This search looked among 16 crystals of space group P3m1 for one with a Young's modulus of 16 GPa, within 4 GPa, calculating one candidate after another with PBE+D3(BJ) in VASP. The candidates, with their volume per atom from earlier calculations, were as follows.

<table>
<tr><th>candidate</th><th>volume per atom (Å³)</th></tr>
<tr><td>Sr2I3Br</td><td>42.4</td></tr>
<tr><td>Zn3Te2Se</td><td>26.3</td></tr>
<tr><td>As2Te2ICl</td><td>28.5</td></tr>
<tr><td>GaIn3Te4</td><td>34.0</td></tr>
<tr><td>WMoSe2S2</td><td>18.5</td></tr>
<tr><td>Sn2I3Br</td><td>38.7</td></tr>
<tr><td>Zn2PBr</td><td>23.4</td></tr>
<tr><td>Hf3SeS5</td><td>22.0</td></tr>
<tr><td>W2Mo2SeS7</td><td>17.6</td></tr>
<tr><td>Zn2PI</td><td>25.2</td></tr>
<tr><td>HfPI</td><td>26.1</td></tr>
<tr><td>SnTeSe</td><td>27.1</td></tr>
<tr><td>HfTiSe3S</td><td>21.8</td></tr>
<tr><td>Al4TeSe2S</td><td>25.1</td></tr>
<tr><td>Zn2PCl</td><td>22.1</td></tr>
<tr><td>Ti2Te3Se</td><td>24.8</td></tr>
</table>

Among crystals of space group P3m1, earlier results had shown that the Young's modulus was mostly lower where the volume per atom was larger. The candidates were picked with this in mind. The calculation for WMoSe2S2, taken first, gave 110 GPa. This was too high, so a crystal with a larger volume per atom came next: Sn2I3Br, whose volume per atom was 38.7 Å³. It gave 18 GPa. This crystal met the target within the tolerance, so the search ended here.